### Search over pressure for a given lattice parameter a of NaBrF (I4/mmm)

For NaBrF (I4/mmm), the pressure is varied until the lattice parameter a is within 0.01 Å of 3.29 Å. The runs use LDA in SIESTA. No runs can be made at settings other than 0, 1.5, 3 and 4.5 GPa.

At 3 GPa, the first calculation gives 3.32 Å.

The last result is too high. Given that pressure usually shortens the lattice parameters, the search moves to 4.5 GPa. This setting yields 3.29 Å.

This run is within the tolerance. No further settings are tried.